Among 14 crystals that contain iridium, which one has a maximum zone-centre phonon frequency without LO shift of 227.23 cm⁻¹ (within 8.00 cm⁻¹)? We compute candidates singly with PET-OMat-S in UPET 0.3.1.

Each candidate comes with a known mean atomic mass, listed below.

```
candidate,mean atomic mass (u)
AlCuIr2 (P3m1),118.7
MnGa4Ir3 (Im-3m),113.8
PtIr3Si3Ge (Pm),116.1
VIr6Re (P-6m2),173.8
GdScIr4 (F-43m),161.8
CoIr2Ru3 (C2/m),124.4
PtIr3Ge4 (Pm),132.8
CoNiIrSi6 (I4mm),53.2
Pd2Ir7 (P-31m),173.2
CuPtIr (half-Heusler),150.3
NiIrSi2 (Pmc2_1),76.8
PdPt2IrSi4 (Pm),100.1
Co7Ir (Fmmm),75.6
NiIrSi (P6_3/mmc),93.0
```

To choose candidates, we use a trend from earlier results: among crystals that contain iridium, a higher mean atomic mass mostly comes with a lower maximum zone-centre phonon frequency without LO shift.

CoNiIrSi6 comes first. Its maximum zone-centre phonon frequency without LO shift is 377.09 cm⁻¹. The result exceeds the target. Next comes AlCuIr2, whose mean atomic mass is higher at 118.7 u, and it yields 341.57 cm⁻¹. Since the value is too high, we choose Pd2Ir7, with a higher mean atomic mass of 173.2 u, and obtain 196.88 cm⁻¹. A straight line through the last two results places the target at a mean atomic mass of about 161.8 u. Among the remaining candidates, GdScIr4 comes nearest, with 161.8 u, and gives 226.96 cm⁻¹. The result satisfies the target 227.23 cm⁻¹, so the search ends here. It takes four runs.